**Search for the pressure at which Nb2C (CdI2 type) reaches a given mean nearest-neighbour distance**

Task: find the pressure at which the mean nearest-neighbour distance of Nb2C (CdI2 type) reaches 2.1894 Å, within 0.0010 Å. Each run calculates the mean nearest-neighbour distance with PBE in VASP. Only the settings 0, 3, 6 and 12 GPa are available for runs.

At 0 GPa, the first calculation gives 2.1968 Å. The current value is too high. Since pressure usually brings the atoms closer together, the next run uses 6 GPa, which gives 2.1828 Å.

A straight line through the last two runs reaches the target at about 3.2 GPa. The nearest available setting, 3 GPa, gives 2.1896 Å. With this result inside the tolerance, the search for 2.1894 Å is complete.